The question is which biaxial strain in the (0001) plane gives TaW3SeS7 (P3m1) an in-plane stress of 2.81 GPa, with a tolerance of 0.70 GPa. Runs with GFN1-xTB in tblite 0.8.0 settle it. We can run the calculation only at -3, -1.5, +1.5 and +3 %.

We start the search at -1.5 %, which gives -3.58 GPa. The value so far is too low. Since more stretching needs more tensile stress, the next run moves to +3 %, which gives 5.97 GPa. A straight line through the last two runs reaches the target at about +1.5 %. The nearest available setting is +1.5 %, and it gives 3.14 GPa. This lies within the tolerance, and the search ends after three runs.